We want to know at which biaxial strain in the (001) plane the volume per atom of NiSi3P4 (I-42m) comes to 17.177 Å³, give or take 0.040 Å³. The calculations were done with r2SCAN in VASP. I should say that runs are possible at -1, 0, +1 and +2 % and at nothing in between.

Starting at 0 %, the result was 17.260 Å³.

The value so far is too high. Since stretching a crystal usually gives it more volume, the next setting belongs on the side that corrects this, so I tried -1 %, which gives 17.065 Å³.

The closest result comes from 0 %, at 17.260 Å³, and it still lies outside the tolerance. The target of 17.177 Å³ sits between the results for -1 % and 0 %, two neighbouring settings, and a straight line between those results would reach it at about -0.4 %.